### Films that contain potassium: selection by ionisation energy

Which of 9 films that contain potassium has an ionisation energy of 7.141 eV, within 0.090 eV? The ionisation energy is calculated with HSE06@PBE in GPAW 26.7.0, one candidate at a time. Before these calculations, the structures were relaxed with PBEsol, which is not the method used here. Values of band gap from prior calculations are available for all candidates:

```
candidate,crystal structure,film,band gap (eV)
KAlTe2(101),I4/mcm,5.3 Å,3.03
KNa2SbS4(001),I-42m,7.8 Å,3.49
RbK2Cl3(110),I4/mmm,6.3 Å,6.10
KIO3(010),P2_1/m,12.7 Å,4.65
KTlBr2(11-20),P-3m1,9.0 Å,4.06
KYF4(11-20),R-3m,5.9 Å,8.37
KNa3O2(111),–,"13 Å, K at the surface",1.81
K3Ag2Bi5S10(11-20),–,"10 Å, Ag at the surface",1.39
K2Tl3I5(110),–,"15 Å, K at the surface",2.40
```

Previous calculations on films that contain potassium show a tendency for the ionisation energy to be higher when the band gap is larger, and this informs the selection. The calculation for KNa2SbS4(001), the first candidate, gives an ionisation energy of 6.969 eV. As the value is below the target, KIO3(010) is tried next, having a larger band gap (4.65 eV). It yields 7.039 eV. By a linear estimate from the last two results, the target corresponds to a band gap of about 6.34 eV. The nearest remaining candidate is RbK2Cl3(110), at 6.10 eV. It gives 7.145 eV. The target is met by RbK2Cl3(110), with a value of 7.145 eV.